# Crystals that contain silicon: locating a crystal with a chosen volume per atom

This search covers 13 crystals that contain silicon. We seek a volume per atom of 25.9 Å³ within 0.5 Å³. Each candidate is calculated in turn with r2SCAN+D3(BJ) in VASP. We already know the mean atomic mass of all candidates. The table shows it.

\begin{tabular}{lr}
\hline
candidate & mean atomic mass (u) \\
\hline
Zn3SiSe (P3m1) & 60.64 \\
Si2Sb2TeS5 (P1) & 58.76 \\
ScSiTe3 (P-31m) & 91.17 \\
Si2Te3S (Cm) & 78.50 \\
SiSnS4 (P3m1) & 45.84 \\
MgSiP2 (I-42d) & 28.58 \\
SiPbAs2 (R3m) & 96.28 \\
SiSeS (Ima2) & 46.37 \\
Sr2Si (antifluorite) & 67.78 \\
MgSiN2 (I-42d) & 20.10 \\
Zr3SiS8 (P-3m1) & 46.52 \\
NbSi2Bi (P6\_3mc) & 89.51 \\
SiP2 (Pbam) & 30.01 \\
\hline
\end{tabular}

The choice follows a trend from earlier results for crystals that contain silicon: where the mean atomic mass is higher, the volume per atom is mostly larger.

A first calculation, for Zn3SiSe, gives 19.5 Å³.

Since the value is too low, we try NbSi2Bi. Its mean atomic mass of 89.51 u is higher. The result is 26.3 Å³.

The tolerance is met. The search is complete after two runs.